# Films that contain selenium screened by ionisation energy

The search covers 11 films that contain selenium. Goal: an ionisation energy of 4.89 eV, within 0.05 eV. Each candidate is run separately with r2SCAN in VASP 6.6.1. All crystals were relaxed with PBEsol first. Candidates and their band gap, from earlier calculations:

| candidate | crystal structure | film | band gap (eV) |
|---|---|---|---|
| Cd3Se2S(010) | Imm2 | 6.4 Å | 2.027 |
| LiAsSe2(110) | C2/m | 16.2 Å | 0.313 |
| CdCu2GeSe4(100) | I-42m | 5.7 Å | 1.009 |
| AgAuSe2(010) | – | 8 Å, Ag at the surface | 0.278 |
| Cd2TeSe(11-20) | P3m1 | 8.9 Å | 1.970 |
| SnPb2TeSe2(100) | Imm2 | 8.7 Å | 0.776 |
| Sn2SeS(100) | Pmn2_1 | 4.1 Å | 1.109 |
| Cd2HgSe2S(100) | Imm2 | 8.5 Å | 1.444 |
| Hf5Se2O8(100) | – | 12 Å, Se at the surface | 0.623 |
| Te2Se(100) | C2 | 14.4 Å | 0.632 |
| MgCd4Te3Se2(100) | I-4m2 | 9.0 Å | 1.871 |

Among films that contain selenium, those with a larger band gap mostly have a higher ionisation energy, according to earlier results. The choice follows that.

The first candidate is Cd2HgSe2S(100). Its ionisation energy comes out as 5.89 eV. To bring the value down, the next candidate has a smaller band gap: AgAuSe2(010) (0.278 eV). It returns 4.56 eV. Linear estimate from the last two results: a band gap near 0.567 eV. Of the remaining candidates, Hf5Se2O8(100), at 0.623 eV, comes nearest. Result: 5.56 eV. A straight line through the last two results puts the target at a band gap of about 0.392 eV. Closest among those left is LiAsSe2(110) (0.313 eV), which gives 5.13 eV. In total, four runs were made. Following the rule that guided the search, the results point to a band gap between 0.278 eV and 0.313 eV. No untried candidate has a band gap there. The closest one was LiAsSe2(110), at 5.13 eV. This ends the search without a match.